Which biaxial strain in the (10-10) plane gives ZrMoN2 (P-6m2) a density of 8.24 g/cm³, to within 0.02 g/cm³? Calculations with r2SCAN in VASP are used to find out. Consider only -2, -1, 0, +1 and +2 %, since runs at any other setting are not possible here.

The run at 0 % returns 8.14 g/cm³.

The current result is too low. It is known that stretching a crystal usually lowers its density. The search therefore moves to −1 %, which gives 8.23 g/cm³.

This meets the target of 8.24 g/cm³ within the tolerance. The search ends after two runs.